Search over pressure for a target shortest interatomic distance of GaS (P6_3/mmc)

Using the unnamed code with r2SCAN+rVV10, I looked for the pressure at which the shortest interatomic distance of GaS (P6_3/mmc) came to 2.300 Å, allowing a deviation of 0.006 Å. The set of settings open to calculation was 0, 0.9, 2.1, 4.5, 9, 15 and 30 GPa, and nothing else.

At 30 GPa, the first result was 2.198 Å. Since pressure usually brings the atoms closer together and the current value was too low, the next run went to 9 GPa. That run gave 2.274 Å. The last two runs, joined by a straight line, pointed to about 1.82 GPa. The closest setting I could use was 2.1 GPa, and it gave 2.313 Å. Drawing a straight line through the last two results put the target at roughly 4.40 GPa, so I ran the closest available setting, 4.5 GPa. It gave 2.298 Å. Since that was close enough to 2.300 Å, no further runs were needed.